**Determination of the thickness of a film with (11-20) faces that yields a target band gap in MgGeN2 (P3m1)**

Using VASP at the PBEsol level, we search for the thickness of a film with (11-20) faces at which the band gap of MgGeN2 (P3m1) equals 0.67 eV within 0.03 eV. Runs could be performed exclusively at 6.4, 9.6, 12.8 and 16 Å, and no intermediate settings were considered.

At 9.6 Å, the first result is 0.82 eV. The first value is above the target, and a single point cannot show the trend. A run at 6.4 Å therefore follows, giving 1.10 eV. The last step went in the wrong direction, so the next run is made on the other side, at 12.8 Å. It gives 0.67 eV. The result agrees with the target of 0.67 eV within the tolerance, which concludes the search.